Task: find the share of Ba replaced by Sr that brings the lattice parameter a of BaLiP (P6_3/mmc) to 4.3619 Å. The result may deviate by 0.0070 Å. We compute with PBEsol in VASP 6.6.1. The search is limited to the settings 0, 25, 50, 75 and 100 %.

A run at 50 % comes first. It returns 4.4104 Å. Too high. A single run cannot show the direction. The next run is at 25 %. It yields 4.4442 Å. The linear estimate from the last two runs is about 86 %. We run the nearest setting, 75 %. The result is 4.3807 Å. From the last two runs, a straight line gives about 90 %. We take 100 %, the nearest setting. It returns 4.3463 Å. No available setting meets the target of 4.3619 Å. It falls between the results for 75 % and 100 %. These two settings are neighbours. Neither is close enough. The nearer one is 100 % at 4.3463 Å. Linear interpolation puts the target near 89 %.